**Sr2HfTiO6 (P4/mmm): finding the strain along [110] under uniaxial stress that gives the wanted volume per atom**

At what strain along [110] under uniaxial stress does the volume per atom of Sr2HfTiO6 (P4/mmm) come to 12.86 Å³ within 0.01 Å³? I determined this with PBEsol calculations in VASP. The available runs cover 0, +0.5, +1 and +1.5 % and nothing in between.

The run at 0 % comes out at 12.78 Å³.
At this point the value was too low, and it is known that stretching a crystal usually gives it more volume. Following that, I tried +0.5 %, which gave 12.82 Å³.
The linear estimate from the last two points is +1.00 %. I take +1 % as the nearest available setting. It gives 12.86 Å³.
That is within the tolerance, so I ended the search here after three runs.